GaP (R-3m): setting the volume per atom through the choice of pressure

The question is at which pressure the volume per atom of GaP (R-3m) reaches 19.508 Å³, within 0.100 Å³. I approached it with PBEsol calculations in CP2K. The available settings are limited to 0, 4, 8 and 12 GPa, so the answer has to be taken from among these.

At 0 GPa, the calculation gives 20.451 Å³. At this point the result is too high. It is known that pressure lowers the volume per atom, so the search moves to 8 GPa. This gives 18.767 Å³.

A straight line through the last two runs reaches the target at about 4.5 GPa. The nearest available setting is 4 GPa, which gave 19.511 Å³. This lies within the tolerance, so the search ends here.